Pressure as a means of setting the mean nearest-neighbour distance of CeCu2Si2 (I4/mmm)

This page records a search for the pressure that brings the mean nearest-neighbour distance of CeCu2Si2 (I4/mmm) to 2.4543 Å (tolerance 0.0030 Å), using r2SCAN as implemented in VASP 6.6.1. The setting may take the values 0, 4, 8 and 12 GPa and no others.

The search begins at 4 GPa, where the result is 2.4962 Å. The result up to this point is too high. Given that pressure usually brings the atoms closer together, the setting 8 GPa is taken next, and it gives 2.4740 Å.

According to a straight line through the last two values, the target should be met at roughly 11.5 GPa. The run at 12 GPa, the nearest setting available, gives 2.4541 Å. As this lies within the tolerance around the target value, 2.4543 Å, the search stops here after three runs.